This section determines the biaxial strain in the (0001) plane for which Al3GaO6 (R3) attains a minimum optical phonon frequency of 206.7 cm⁻¹, to within 0.6 cm⁻¹, using MACE-MPA-0 calculations in MACE. Runs can be carried out only at -1.5, -0.75, 0, +0.75 and +1.5 %, so the answer has to be found among these settings.

Starting at 0 %, the calculation returns 209.3 cm⁻¹.
The value lies above the target. Since one run alone does not indicate the direction to take, a second calculation is done at +0.75 %, which gives 206.3 cm⁻¹.
With 206.3 cm⁻¹ at +0.75 %, the target of 206.7 cm⁻¹ is met, after two runs in total.
An interpolation between the calculated points suggests that the value of 206.7 cm⁻¹ itself corresponds to about +0.650 %.